At which share of Co replaced by Ir does the maximum lasting d-shell moment of GaCo (CsCl type) come to 0.269 μB, within 0.010 μB? This is determined here with PBEsol+DMFT calculations carried out in w2dynamics. All structures entering these calculations had previously been relaxed with r2SCAN. DMFT describes the paramagnet at 600 K. Only the settings 0, 25, 50 and 75 % are available for the runs.

The search begins at 0 %, where the result is 0.208 μB.

With the first run at an extreme setting and its value too low, all remaining choices lay on one side. Of these, 25 % was taken next. Its result was 0.264 μB. This result lies close enough to the target, so no further runs are needed.